The volume per atom of Ga6PN5 (Cm) should come to 13.50 Å³, within 0.03 Å³. I search over the biaxial strain in the (001) plane, with PBE in VASP. My choice is limited to 0, +1, +2 and +3 %.

I start at 0 %. It gives 13.09 Å³. The value so far is too low. Since stretching a crystal usually gives it more volume, I moved to +1 %, which gave 13.26 Å³. From a straight line through the last two runs: about +2.4 %. Next run at +2 %, the closest I can use. Result: 13.43 Å³. Closer, not there yet. I continue to +3 % and get 13.59 Å³. Neither +2 % nor +3 % is within the tolerance, although the target falls between their results. Closest: +2 %, giving 13.43 Å³. Linear interpolation puts 13.50 Å³ at about +2.4 %.